We searched for the number of layers that brought the band gap of MoTeSe (P6_3mc) to 0.67 eV, to within 0.07 eV, using LDA calculations in GPAW 26.7.0. The calculations started from structures that had already been relaxed with PBE+D3(BJ). Only a fixed set of settings was available for the simulations: 1, 2, 3 and 4 layers.

The initial run was made at 1 layer and gave 1.34 eV. The first run had used the setting at one end of the range, and its value came out too high. That left only settings on one side, so the next run used 3 layers, which gave 0.19 eV. The results at 1 layer and 3 layers fell on either side of the target, so the search moved to 2 layers, which gave 0.72 eV. The value was within the tolerance of the target, which ended the search after three runs.